Out of 10 crystals of space group P6/mmm, I wanted one whose density came to 7.8 g/cm³ within 0.2 g/cm³. I ran PBE calculations in VASP 6.6.1, one candidate after another. For every candidate the mean atomic mass was already available, as listed below.

| candidate | mean atomic mass (u) |
|---|---|
| CaZrNi10 | 60 |
| FeCoSn2 | 88 |
| NaAu5 | 168 |
| LaLuIr6B4 | 126 |
| Gd2O3 | 72 |
| LaYGa4Rh6 | 94 |
| CdHg2 | 171 |
| LaYRu6Sn4 | 109 |
| LaIr3Si2 | 129 |
| PrZn5 | 78 |

Earlier results for crystals of space group P6/mmm showed that those with a higher mean atomic mass mostly had a higher density, so I used that to guide the choice.

1. My first pick was LaIr3Si2, with a result of 12.5 g/cm³.
2. Too high, so I moved to a lower mean atomic mass and tried Gd2O3, whose mean atomic mass is 72 u. The result was 6.1 g/cm³.
3. A straight line through the last two results put the target at a mean atomic mass of about 87 u. Of the crystals left, FeCoSn2 came nearest (88 u), and it gave 8.3 g/cm³.
4. Joining the last two results with a straight line gave about 84 u for the mean atomic mass needed. I picked PrZn5 (78 u), the nearest one left, and got 7.2 g/cm³.

After four runs, I stopped the search with nothing found. The target was 7.8 g/cm³. The results and the search rule put the wanted mean atomic mass between 78 u and 88 u, and no candidate left untried had a mean atomic mass there. The nearest we got was FeCoSn2, with 8.3 g/cm³.